Goal: among 9 crystals that contain oxygen, find one whose minimum direct gap is 3.833 eV within 0.200 eV. Calculations use HSEsol in VASP 6.6.1, one crystal at a time. Geometries were taken from an earlier relaxation with PBEsol. For all candidates, the mean atomic mass is known in advance:

```
candidate         structure  mean atomic mass (u)
TiSnO3     cubic perovskite                  42.9
ScAl2InO6                R3                  31.0
SnPbO3     cubic perovskite                  74.8
NbAlO4                P-4m2                  30.6
BaCu2O2            I4_1/amd                  59.3
TaAlO4                 P2/c                  45.3
GaBO3                  R-3c                  25.7
SiO2                   Pbcn                  20.0
Si2N2O               Cmc2_1                  20.0
```

Earlier results for crystals that contain oxygen show that a higher mean atomic mass mostly goes with a smaller minimum direct gap. This guides the choice.

For TiSnO3, the first candidate, the minimum direct gap is 2.012 eV.

That falls short. A lower mean atomic mass should help, so we take SiO2 with 20.0 u. It yields 7.655 eV.

Fitting a straight line to the last two results points to about 35.5 u in mean atomic mass. Among those left, ScAl2InO6 is nearest with 31.0 u. Its result is 5.161 eV.

Across three runs, the search did not reach its goal. The data and the guiding rule place the wanted mean atomic mass between 31.0 u and 42.9 u. There is no untried candidate in that interval. The nearest value was 5.161 eV, for ScAl2InO6.